# Candidates among crystals that contain gallium for a chosen longitudinal speed of sound

Among 10 crystals that contain gallium, one with a longitudinal speed of sound of 4.7 km/s (tolerance 0.2 km/s) is sought. The longitudinal speed of sound is calculated candidate by candidate using PET-OMAD-S in UPET.

Each candidate's mean nearest-neighbour distance is already known from earlier work and is given in the table below.

```json
[
  {"candidate": "Ga3SbAs2 (Imm2)", "mean nearest-neighbour distance (Å)": 2.48},
  {"candidate": "Al2GaBP2N2 (Pm)", "mean nearest-neighbour distance (Å)": 1.87},
  {"candidate": "Ga4Sb3P (Amm2)", "mean nearest-neighbour distance (Å)": 2.51},
  {"candidate": "GaInS2 (Pmn2_1)", "mean nearest-neighbour distance (Å)": 2.42},
  {"candidate": "Al3GaAs2P2 (Pm)", "mean nearest-neighbour distance (Å)": 2.39},
  {"candidate": "GaIn4Sb3AsP (Cm)", "mean nearest-neighbour distance (Å)": 2.59},
  {"candidate": "Ga2BP3 (Cc)", "mean nearest-neighbour distance (Å)": 2.10},
  {"candidate": "Ga3SbAs2 (P3m1)", "mean nearest-neighbour distance (Å)": 2.48},
  {"candidate": "YSc6GaN8 (C2)", "mean nearest-neighbour distance (Å)": 2.21},
  {"candidate": "AlGa4P4N (R3m)", "mean nearest-neighbour distance (Å)": 2.22}
]
```

The choice is guided by earlier results for crystals that contain gallium: in these, the longitudinal speed of sound is mostly lower where the mean nearest-neighbour distance is larger. The first calculation, for GaInS2, gives a longitudinal speed of sound of 3.6 km/s. Since this lies below the target, the next candidate is YSc6GaN8, with a smaller mean nearest-neighbour distance of 2.21 Å. It gives 8.7 km/s. Drawing a straight line through the two latest results gives a mean nearest-neighbour distance of about 2.37 Å. Al3GaAs2P2, with 2.39 Å, is the nearest of those remaining and gives 6.0 km/s. The search ended without a match. Going by the results so far and the rule that guided the search, the wanted crystal should have a mean nearest-neighbour distance between 2.39 Å and 2.42 Å, but none of the untried candidates falls within that range. The closest result was that of GaInS2, at 3.6 km/s.